GPAW 26.7.0 calculations with PBEsol guide the search. The target is a density of 3.101 g/cm³ for Si3Ge (P2/m), within 0.005 g/cm³. We vary the biaxial strain in the (001) plane. We restrict the search to the settings we can compute, which are 0, +0.8, +1.6 and +2.4 %.

The first run, at 0 %, gives 3.140 g/cm³. Our current result is too high. Because stretching a crystal usually lowers its density, we choose +1.6 % next. That run gives 3.067 g/cm³. Fit a straight line to the last two points. It predicts the target at about +0.85 %. At +0.8 %, the nearest setting, we obtain 3.104 g/cm³. This is close enough. We end the search here.

Read the table from top to bottom to follow the runs as they happened.

| strain (%) | density (g/cm³) |
|---|---|
| 0 | 3.140 |
| 1.6 | 3.067 |
| 0.8 | 3.104 |